I looked for a crystal among 10 crystals that contain nitrogen whose band gap is 0.8 eV to within 0.2 eV, computing one at a time with GLLB-SC in GPAW. Geometries come from an earlier relaxation with r2SCAN.

The table gives the mean atomic mass, known beforehand for all candidates.

```
candidate   structure  mean atomic mass (u)
ZrGe5N8          R-3m                  40.5
CdCN2            R-3m                  38.1
ZnGeN2           R-3m                  41.5
Zr3Si3N8          P-6                  33.6
ZnH8Br2N4        C2/m                  19.3
Ge2SiN4            Cc                  32.8
SiGe2Sn3N8         Pm                  45.8
GaAl3N4         P-43m                  25.8
ZnSnN2         Pna2_1                  53.0
ZnGe2SnN4          Cm                  48.2
```

The choice uses a trend from earlier results for crystals that contain nitrogen: where the mean atomic mass is higher, the band gap is mostly smaller.

I started with GaAl3N4. Its band gap comes out as 5.5 eV. Too high. A higher mean atomic mass should help, so ZnGe2SnN4 (48.2 u) comes next and yields 0.8 eV. That is the one, so no further candidates need to be checked.